### Ti4IrW3Si8 (Pm): volume per atom against pressure

Which pressure brings the volume per atom of Ti4IrW3Si8 (Pm) to 13.60 Å³? We accept results within 0.04 Å³. Each run is done with SIESTA at the LDA level. Only the settings 0, 4, 8 and 12 GPa are available for runs.

We start at 0 GPa. The result is 13.89 Å³. So far the result is too high. From physics, pressure lowers the volume per atom. The next setting is chosen on the side this points to. 8 GPa gives 13.37 Å³.

Drawing a straight line through the last two results gives about 4.5 GPa. The next run is at 4 GPa, the nearest option. The result is 13.62 Å³. That is within the tolerance of the target. The search ends here.